This search asks at which share of Te replaced by S the mean nearest-neighbour distance of MgZnCd2Te4 (I-4) reaches 2.4080 Å, within 0.0080 Å. PBEsol calculations in VASP 6.6.1 answer it. The data set contains runs at 0, 25, 50, 75 and 100 % only.

The search begins at 0 %, which gives 2.6995 Å. A value that is too high at the outermost setting leaves only one direction open. The search therefore tries 25 % next and obtains 2.5234 Å. The last two runs, joined by a straight line, point to about 41 %. The closest available setting, 50 %, gives 2.4792 Å. From a linear estimate through the last two points, the target lies near 90 %. We take 100 %, the nearest setting, and get 2.3925 Å. Since the results at 50 % and 100 % bracket the target, we run at 75 %, which lies in between, and obtain 2.4333 Å. No setting meets the target. The results at 75 % and 100 %, two neighbouring settings, bracket 2.4080 Å, but neither lies within the tolerance. The closest is 100 %, with 2.3925 Å, and a straight line between the two results reaches the target at about 91 %.